Shear modulus among crystals of space group P4mm

Given 13 crystals of space group P4mm, we look for one whose shear modulus equals 35.10 GPa within 3.00 GPa, calculating candidates one by one with MACE-MPA-0 in MACE 0.3.16. Values of volume per atom for the candidates, known from earlier calculations, are given in the table.

| candidate | volume per atom (Å³) |
|---|---|
| Fe7CoNi5Pd | 11.8 |
| Al2CoRu | 12.7 |
| BaCaTi2O6 | 12.9 |
| Fe2Co3Pt3 | 13.3 |
| BaSrCuTeO2 | 21.2 |
| FeNi3Pd2 | 12.7 |
| AlNiCuAg | 13.6 |
| Ti3Ta2CuPt4 | 15.6 |
| Zr2HfTaN4 | 11.8 |
| CoNiPtRu | 12.9 |
| MnNi9PtRu | 11.8 |
| Ti3Ta2CuRu4 | 15.0 |
| Ta4PBr | 19.8 |

Among crystals of space group P4mm, a larger volume per atom mostly goes with a lower shear modulus, according to earlier results. The search uses this rule. The first candidate is BaCaTi2O6. Its shear modulus comes out as 48.54 GPa. This result is too high. A crystal with a larger volume per atom is tried next. That is Ti3Ta2CuRu4, with a volume per atom of 15.0 Å³. It gives 67.77 GPa. The rule of thumb fails for Ti3Ta2CuRu4: its result is further from the target. The volume per atom does not account for everything, so the search goes on. As the result is too high, BaSrCuTeO2 was taken next because of its larger volume per atom, 21.2 Å³, and it gives 31.76 GPa. A linear estimate based on the last two runs points to a volume per atom of about 20.6 Å³. Ta4PBr, at 19.8 Å³, is the nearest remaining choice and gives 33.64 GPa. The result meets the target of 35.10 GPa, so this is the crystal that was looked for.